## Finding the shear strain between [001] and [110] that gives Al2AsP (P-4m2) the band gap we want

We run GPAW with revPBE+D3 on Al2AsP (P-4m2) and change the shear strain between [001] and [110] until the band gap lands on 1.318 eV, within 0.010 eV. Before these calculations, we relax the crystal structures with a different method, PBE. Here the calculations cover 0, +1.5, +3 and +4.5 % and no other settings.

The first run, at 0 %, gives 1.552 eV.
Starting at an end of the range, we get a value that is too high. That leaves one direction to search in. +1.5 % comes next and gives 1.515 eV.
The last step helps but doesn't reach the target, so we continue to +3 %. That gives 1.435 eV.
A straight line through our last two results says about +5.2 %. We pick +4.5 %, the setting nearest to it, and get 1.318 eV.
That falls inside the tolerance around the target, and we are done after four runs.